The target is a volume per atom of 10.823 Å³ for Al2SiO5 (Pnma), with a tolerance of 0.010 Å³. The setting to be varied is the biaxial strain in the (100) plane. All runs use MACE-MPA-0 in MACE 0.3.16. Calculations are available only at the following settings: -0.8, 0, +0.8 and +1.6 %.

At −0.8 %, the starting point, the value is 10.654 Å³.

The current value is too low. We recall that stretching a crystal usually gives it more volume. This points to +0.8 % as the next setting, and the calculation gives 10.819 Å³.

The target of 10.823 Å³ is thus met. The search required two runs.